# Finding a crystal with a chosen longitudinal speed of sound among crystals of three elements

Candidates are calculated one after another until one has a longitudinal speed of sound of 7.89 km/s, within 0.20 km/s. The pool holds 16 crystals of three elements. The method is PBEsol in VASP.

The candidates and their known mean atomic masses are listed below.

| candidate | mean atomic mass (u) |
|---|---|
| KGeI3 (cubic perovskite) | 98.49 |
| WMo2Si6 (C222) | 60.47 |
| WMoO6 (P4/mmm) | 46.97 |
| NaTiO2 (R-3m) | 25.71 |
| Cd2TeS (I-42d) | 96.12 |
| NaSrP (P-62m) | 47.19 |
| SrRhAs (P6_3/mmc) | 88.48 |
| Ba3GeS4 (Pm-3m) | 76.61 |
| TiNb3H8 (Pm-3m) | 27.89 |
| HfNbGe2 (P4/mmm) | 104.16 |
| TiGaN2 (P4/mmm) | 36.40 |
| CuAg3I4 (P-43m) | 111.84 |
| CdGeO3 (R-3) | 46.61 |
| TlAgS2 (I-42d) | 94.09 |
| Al4P3N (Pm-3m) | 26.86 |
| AgAuS (Cmcm) | 112.30 |

This search draws on earlier results for crystals of three elements. In those, the longitudinal speed of sound was mostly lower when the mean atomic mass was higher. The next candidate is chosen accordingly.

The calculation for KGeI3 comes first. Its longitudinal speed of sound is 2.97 km/s. The result falls short. Next comes NaTiO2, with a lower mean atomic mass of 25.71 u. The calculation gives 7.82 km/s. This crystal meets the target of 7.89 km/s. The search ends here.